Using CP2K with PBE+D3(BJ), a series of runs for AlGa2In2P5 (R3m) was made to locate the pressure that gives a band gap of 0.938 eV to within 0.004 eV. At 0, 0.5, 1 and 1.5 GPa, and at no other setting, runs could be performed.

A value of 0.850 eV is obtained in the first run, at 0 GPa.

The first run was made at one end of the available range, and its result was too low. Only settings on one side of it therefore remain, and the next run uses 0.5 GPa, which gives 0.880 eV.

A linear estimate from the last two points puts the target near 1.47 GPa, so the next run is at 1.5 GPa, the closest available setting. It yields 0.938 eV.

This lies within the tolerance, so the search ends here.